For NaS (P6_3/mmc), the biaxial strain in the (0001) plane was sought at which the mean nearest-neighbour distance equals 2.543 Å to within 0.001 Å, using ABINIT with PBE. Runs can be carried out at -0.5, 0, +0.5 and +1 % and at no other settings.

The search was started at 0 %, where a value of 2.548 Å was obtained. As the result is too high and stretching a crystal usually moves its atoms apart, the search was moved accordingly. With −0.5 %, 2.543 Å was obtained. With this result inside the tolerance, the search was concluded after two runs.